Finding a target density among crystals that contain cobalt

Question: which of 12 crystals that contain cobalt has a density of 6.7 g/cm³, within 0.3 g/cm³? The density is calculated with r2SCAN in the unnamed plane-wave code, one candidate at a time.

The mean atomic mass is known for all of them. It is listed below.

| candidate | mean atomic mass (u) |
|---|---|
| CoNi4Si10 (Immm) | 38 |
| Ta2Co (I4/mcm) | 140 |
| V6CoRh (Pm-3) | 58 |
| Fe2CoPb (F-43m) | 94 |
| CoNiSi2 (Pmn2_1) | 43 |
| Al6CoRh5 (Cmmm) | 61 |
| MgCd2CoO4 (Cm) | 47 |
| Co3Pd2Si10 (C2/m) | 45 |
| CaCo2O6 (P-31m) | 28 |
| ZrCoF6 (Fm-3m) | 33 |
| CoCuSn2 (P-3m1) | 90 |
| Al2CoAg (Heusler) | 55 |

The choice rests on earlier results for crystals that contain cobalt. In these, the mean atomic mass and the density mostly rise together.

First candidate: Co3Pd2Si10, giving 5.4 g/cm³. The last result is too low. So a crystal with a higher mean atomic mass is next: V6CoRh, with 58 u. It gives 7.5 g/cm³. Linear estimate from the last two results: a mean atomic mass of about 53 u. The nearest remaining candidate is Al2CoAg (55 u). Result: 6.7 g/cm³. The tolerance is met, so this is the crystal we wanted.